The question is which pressure brings the volume per atom of BaSnSO2 (P4/mmm) to 17.20 Å³, within 0.06 Å³. It is answered by PBEsol calculations carried out with VASP. Runs are available at 0, 2, 4 and 8 GPa and at no intermediate or further settings.

Starting at 0 GPa, the calculated value is 17.85 Å³.

Because pressure lowers the volume per atom, a value that is too high indicates which side to search. The next setting was 4 GPa, and the result was 17.18 Å³.

This is sufficiently close to the target of 17.20 Å³, so the search ends after two runs.